We sought the biaxial strain in the (11-20) plane at which the maximum zone-centre phonon frequency without LO shift of LaGa2 (P6/mmm) reaches 258.5 cm⁻¹, within 1.0 cm⁻¹, using PBEsol calculations in GPAW 26.7.0. Within this study, runs can be made at -3.6, -2.4, -1.2 and 0 % and at no other setting.

Our initial setting of 0 % gives 249.0 cm⁻¹. -1.2 % was tried next, because the first run, made at the end of the range of settings, gave a value that was too low and left candidates on one side only. It gave 255.5 cm⁻¹. That step was correct in direction but too short. At -2.4 %, further on, the result is 262.1 cm⁻¹. Linear interpolation between the results for the adjacent settings -2.4 % and -1.2 % reaches the target of 258.5 cm⁻¹ at about -1.7 %, but no available setting lies there. Both results fall outside the tolerance, and the closer one, 255.5 cm⁻¹, belongs to -1.2 %.